The question: which of 8 sheets that contain tellurium has an ionisation energy of 5.68 eV, within 0.04 eV? The ionisation energy is calculated with LAK in VASP 6.6.1, one candidate at a time. The geometries come from an earlier relaxation with PBE+D3(BJ).

Previous calculations already give one property for each candidate. That property is the band gap. The table shows it.

```
candidate                  form  band gap (eV)
InTe               single layer          2.109
Sb2Te3             single layer          0.931
BiSb3Te6           single layer          0.996
Sc2Te3                 3 layers          0.646
Ga2TeSe                2 layers          1.602
Bi2Te2Se               3 layers          0.696
Bi2TeSe2   parallel, Se over Te          1.206
MnBi2Te4               2 layers          0.815
```

Among sheets that contain tellurium, a larger band gap mostly goes with a higher ionisation energy. Earlier results show this. It guides which candidate to try next.

We start with Bi2Te2Se. The result is 4.95 eV. The result is too low. Ga2TeSe has a larger band gap, namely 1.602 eV. It comes out at 5.63 eV. The last result is too low. So the next candidate has a larger band gap: InTe, at 2.109 eV. It gives 5.67 eV. This is the crystal we wanted. No further candidates are needed.